Screening crystals of space group I-42m that contain nitrogen by density

The task: find, among 10 crystals of space group I-42m that contain nitrogen, a crystal whose density equals 4.0 g/cm³ to within 0.1 g/cm³. PBEsol calculations in Quantum ESPRESSO handle one candidate at a time.

For each candidate, the mean atomic mass is already known:

| candidate | mean atomic mass (u) |
|---|---|
| GaAl3N4 | 26 |
| Ga3InN4 | 48 |
| Ga3AlN4 | 37 |
| MgGePb2N4 | 71 |
| Al2GaPN4 | 26 |
| Al2GaBN4 | 24 |
| Al4SiSN2 | 25 |
| Al4CSN2 | 23 |
| Al2GaInN4 | 37 |
| Al2GaAsN4 | 32 |

Among crystals of space group I-42m that contain nitrogen, a higher mean atomic mass mostly goes with a higher density, according to earlier results. This guides our choice of candidates. The search begins with Al4SiSN2 and obtains 2.7 g/cm³. The value lies below the target, so the next candidate has a higher mean atomic mass: Ga3AlN4 at 37 u, giving 5.4 g/cm³. Fitting a straight line to the last two results places the target at a mean atomic mass of about 31 u. Al2GaAsN4, at 32 u, is the closest of those left, and its result is 4.5 g/cm³. The result exceeds the target. Next comes GaAl3N4, whose mean atomic mass is lower at 26 u, and it yields 4.0 g/cm³. With this the target 4.0 g/cm³ is reached, and this crystal is our answer. The search uses four runs.